Which of 11 crystals of four elements reaches a formation energy of -0.64 eV/atom, within 0.10 eV/atom? r2SCAN calculations in GPAW test one candidate at a time. Each candidate's mean atomic mass is known beforehand and listed below.

```
candidate,mean atomic mass (u)
Zn5HgTe3S3 (P3m1),84
Zn5CdW2N8 (P1),57
BaSr2Pb3O9 (P4/mmm),72
ZrHfPb2O6 (P4mm),78
AlGaIn6Te8 (Amm2),113
Cd2HgSeS2 (Imm2),95
GeBi2Te2Se2 (I-4m2),129
ZrTi2Pb3O9 (P4/mmm),64
BaCu4Pb3Te8 (I4mm),127
Hf3Ti3N4O6 (Cm),52
Al2In2Sb3As (Pmm2),90
```

For crystals of four elements, earlier results suggest that the formation energy is mostly higher where the mean atomic mass is higher, so the choice follows the mean atomic mass.

Starting with BaCu4Pb3Te8, the calculated formation energy is -0.41 eV/atom. To come down, the next choice is AlGaIn6Te8, whose mean atomic mass of 113 u is lower. It gives -0.40 eV/atom. AlGaIn6Te8 breaks the rule of thumb and moves away from the target. Since mean atomic mass is not all that counts, the search goes on. To come down, the next choice is Cd2HgSeS2, whose mean atomic mass of 95 u is lower. It gives -0.62 eV/atom. The result meets the target of -0.64 eV/atom, which ends the search with this crystal.